The aim is to find which of 10 crystals that contain iridium has a density of states near the Fermi level of 0.352 states/eV per atom, to within 0.040 states/eV per atom. The density of states near the Fermi level is calculated for one candidate at a time with PW91 in SIESTA. Note on method: the structures were relaxed with PBEsol ahead of, and independently of, the calculations reported here.

The candidates, with their previously known mean atomic masses, are these:

\begin{tabular}{lrr}
\hline
candidate & structure & mean atomic mass (u) \\
\hline
NiPtIr2Si4 & Pm & 93.8 \\
Cu6PtIr3 & P-6m2 & 115.3 \\
PtIrSiGe & Pmn2\_1 & 122.0 \\
TiCoIr2 & P4mm & 122.8 \\
CuIr & R-3m & 127.9 \\
CoIr2 & CdI2 type & 147.8 \\
Ta4Fe2IrOs & R-3m & 152.2 \\
CuIr & CsCl type & 127.9 \\
BaSrIrO4 & I4mm & 68.7 \\
IrMo & R-3m & 144.1 \\
\hline
\end{tabular}

For crystals that contain iridium, previous results indicate that the density of states near the Fermi level is mostly higher where the mean atomic mass is higher, and the search makes use of this. The search starts with CoIr2, which gives 1.068 states/eV per atom. With the value above the target, a candidate with a lower mean atomic mass is needed, and NiPtIr2Si4 (93.8 u) gives 0.192 states/eV per atom. With the value below the target, a candidate with a higher mean atomic mass is needed, and Cu6PtIr3 (115.3 u) gives 0.924 states/eV per atom. On the basis of the search rule and the values obtained, the required mean atomic mass lies between 93.8 u and 115.3 u. None of the candidates not yet calculated has a mean atomic mass in this interval, and the search therefore stops here. The nearest value obtained was 0.192 states/eV per atom, for NiPtIr2Si4.